### Searching films that contain arsenic for a wanted ionisation energy

Here is the question. Which of these 10 films that contain arsenic has an ionisation energy of 5.063 eV, within 0.020 eV? We calculate the ionisation energy one candidate at a time, with r2SCAN in the unnamed code.

First, the known values. Earlier calculations give each candidate's mean nearest-neighbour distance, as listed here.

```
candidate           crystal structure                   film  mean nearest-neighbour distance (Å)
Ga2In2AsPN2(11-20)                  –  7 Å, P at the surface                               2.1533
Al3Ga3Sb2As4(010)                  Cm                 18.8 Å                               2.4840
ZnSnAsP(010)                       Cc                 12.2 Å                               2.4211
PtSbAs(001)                     P2_13                  6.2 Å                               2.5004
AlGa4As5(11-20)                   R3m                  8.0 Å                               2.4320
AlGaIn4As6(010)                    Cm                 18.9 Å                               2.5214
In2AgAsSe2(100)                 I-4m2                  8.5 Å                               2.5853
Ga2AsP(11-20)                     R3m                  7.8 Å                               2.3584
SrMg2As2(10-11)                 P-3m1                 10.1 Å                               2.7395
In5AsP3N(010)                    Imm2                  6.1 Å                               2.4325
```

We can lean on earlier results for films that contain arsenic. In those, the ionisation energy is mostly lower where the mean nearest-neighbour distance is larger. So we pick candidates with that in mind.

We start with AlGa4As5(11-20). The result is 5.306 eV. The result is too high, so the next mean nearest-neighbour distance should be larger. AlGaIn4As6(010) has 2.5214 Å. It gives 5.073 eV. That result falls inside the tolerance. The search ends here with this crystal, after two runs.